For YPtSb (half-Heusler), I searched for the share of Y replaced by Sc that gives a lattice parameter a of 6.342 Å within 0.010 Å, using calculations with LDA in GPAW. I could only run the calculations at 0, 25, 50, 75 and 100 %.

The first calculation was at 100 %, and the result was 6.252 Å. Since I had started at one end of the range and the result was too low, I could only move in one direction. I chose 75 % next, and it gave 6.309 Å. From a linear estimate based on the last two runs, the target should be at about 61 %. I ran the closest available setting, 50 %, and got 6.364 Å. My search ended without a suitable setting. The target of 6.342 Å falls between the results of 50 % and 75 %, and since these are neighbours, there is nothing in between to try. The closest result is 6.364 Å, for 50 %. Interpolating linearly, I would expect the target at about 60 %.

For reference, the table gives each of these runs in the sequence I ran them.

```
share replaced (%)	a (Å)
100	6.252
75	6.309
50	6.364
```